Using r2SCAN in VASP, candidates from 13 films with (001) faces that contain sulfur are calculated one after another until one has an ionisation energy of 5.49 eV, within 0.07 eV.

The band gap of each candidate, known from earlier calculations:

```json
[
  {"candidate": "SnS2(001)", "crystal structure": "Fd-3m", "film": "7.9 Å", "band gap (eV)": 1.357},
  {"candidate": "Pb4TeSe2S(001)", "crystal structure": "C2/m", "film": "14.2 Å", "band gap (eV)": 1.387},
  {"candidate": "NaHS(001)", "crystal structure": "P2_1/m", "film": "11.6 Å", "band gap (eV)": 3.975},
  {"candidate": "OsS2(001)", "crystal structure": "Pa-3", "film": "11.2 Å", "band gap (eV)": 0.692},
  {"candidate": "MgS(001)", "crystal structure": "rock salt", "film": "12.9 Å", "band gap (eV)": 3.400},
  {"candidate": "RuS2(001)", "crystal structure": "Pa-3", "film": "8.4 Å", "band gap (eV)": 1.068},
  {"candidate": "AlGaS3(001)", "crystal structure": "C2/m", "film": "20.3 Å", "band gap (eV)": 1.865},
  {"candidate": "ZnS(001)", "crystal structure": "P4_2/mnm", "film": "7.6 Å", "band gap (eV)": 3.138},
  {"candidate": "Cu2S(001)", "crystal structure": "P4_32_12", "film": "5.2 Å", "band gap (eV)": 1.363},
  {"candidate": "BaMoS4(001)", "crystal structure": "I4_1/a", "film": "12.2 Å", "band gap (eV)": 1.478},
  {"candidate": "BiS2(001)", "crystal structure": "C2/m", "film": "4.4 Å", "band gap (eV)": 1.817},
  {"candidate": "RhSbS(001)", "crystal structure": "P2_13", "film": "6.0 Å", "band gap (eV)": 0.478},
  {"candidate": "MgNb2S4(001)", "crystal structure": "Pnnm", "film": "8.4 Å", "band gap (eV)": 0.166}
]
```

Among films with (001) faces that contain sulfur, a larger band gap has mostly gone with a higher ionisation energy in earlier results, and the choice follows this.

For ZnS(001), the first candidate, the result is 6.42 eV. Too high. Next comes BaMoS4(001), with a smaller band gap of 1.478 eV, giving 6.05 eV. Above the target. A smaller band gap is tried with RhSbS(001) (0.478 eV), which gives 5.01 eV. A straight line through the last two results puts the target at a band gap of about 0.940 eV. Of those left, RuS2(001) comes nearest (1.068 eV) and gives 5.11 eV. To bring the value up, Pb4TeSe2S(001) follows, whose band gap of 1.387 eV is larger. Result: 5.50 eV. This is the crystal the search was for, and no further candidate is checked.